We calculate the minimum direct gap of 8 crystals that contain silicon one by one with revPBE in Quantum ESPRESSO until one reaches 3.81 eV within 0.10 eV. A relaxation with r2SCAN provides the crystal structures used here. The mean atomic mass of each candidate is already known and appears in the following table.

```
candidate        mean atomic mass (u)
SnSiO4 (P2_1/c)                    35
SiGeO4 (F-43m)                     27
SnSiO4 (F-43m)                     35
Hf3Si3N8 (P31c)                    52
Si3Ge3N8 (P31c)                    30
SiO2 (P4_12_12)                    20
TiSiO4 (F-43m)                     23
ZrSiO4 (F-43m)                     31
```

Earlier results establish a rule that holds for crystals that contain silicon: as the mean atomic mass rises, the minimum direct gap mostly falls. This rule steers the search. For the first candidate, SiO2, the calculation yields 5.99 eV. We continue with SnSiO4 (P2_1/c), whose mean atomic mass is higher at 35 u, because the last result is too high. This yields 2.31 eV. Drawing a straight line through the two latest results, we expect the target at a mean atomic mass of about 29 u. We take Si3Ge3N8, at 30 u the closest left, and obtain 3.80 eV. The result matches the target within the tolerance, which identifies this crystal as the one sought.